I looked for a crystal among 10 crystals of space group Amm2 whose Young's modulus is 92.9 GPa to within 10.0 GPa, computing one at a time with PET-MAD-S 1.6 in UPET 0.3.1.

The volume per atom of every candidate is already known from previous calculations:

```
candidate   volume per atom (Å³)
Mg3Cu5                    14.288
Mo2Si3Ge                  13.705
TaWSi2Ge2                 14.683
Nb3V2CN4                  10.125
W2SiGe3                   14.595
TaNb4C3N2                 11.327
Y4Mg2GeSb3                25.990
MgCd2HgTe4                34.868
Zn4TeSeS2                 22.508
Na4Au2SbAs                24.299
```

Going by past results for crystals of space group Amm2, those with a larger volume per atom mostly show a lower Young's modulus, and the candidate is chosen accordingly.

Starting with Nb3V2CN4: 489.7 GPa.

Since the value is too high, the next candidate is Y4Mg2GeSb3, whose volume per atom is larger (25.990 Å³). Result: 89.3 GPa.

This crystal fits, so the search stops.